The task is to find, among 11 crystals that contain zinc, one with a minimum direct gap within 0.10 eV of 1.48 eV. Each candidate requires a separate GLLB-SC calculation in GPAW. The geometries were taken from a prior relaxation with PBEsol.

Known mean atomic mass of the candidates:

| candidate | structure | mean atomic mass (u) |
|---|---|---|
| CaZn2SeS2 | Imm2 | 52 |
| Li2ZnCdF6 | R3 | 31 |
| Zn3CdSe3S | R3m | 72 |
| Zn5PbTe5Se | P3m1 | 104 |
| SrZnTeSe | R3m | 90 |
| Mg2Zn2Se3S | P3m1 | 56 |
| Zn3Bi2S2Cl8 | C2/m | 64 |
| ZnCdTeSe | P3m1 | 96 |
| Zn3Se2S | P3m1 | 64 |
| ZnP2 | P4_12_12 | 42 |
| Mg3Zn5SeS7 | P3m1 | 44 |

Among crystals that contain zinc, a higher mean atomic mass has in earlier results mostly gone with a smaller minimum direct gap. The choice of candidates follows this rule. Starting with Mg3Zn5SeS7, the calculated minimum direct gap is 3.12 eV. Too high. Next: Zn3Bi2S2Cl8, with a higher mean atomic mass (64 u). Result: 4.85 eV. Deviation: the result for Zn3Bi2S2Cl8 lies further from the target, although its mean atomic mass suggested otherwise. The mean atomic mass is not decisive by itself. The search is continued. Since the value lies above the target, Zn5PbTe5Se is chosen for its higher mean atomic mass of 104 u. It yields 0.77 eV. A straight line through the last two results puts the target at a mean atomic mass of about 97 u. Of the crystals left, ZnCdTeSe comes nearest, with 96 u, and gives 1.50 eV. The tolerance is met, and this crystal is the one looked for. The search took four runs.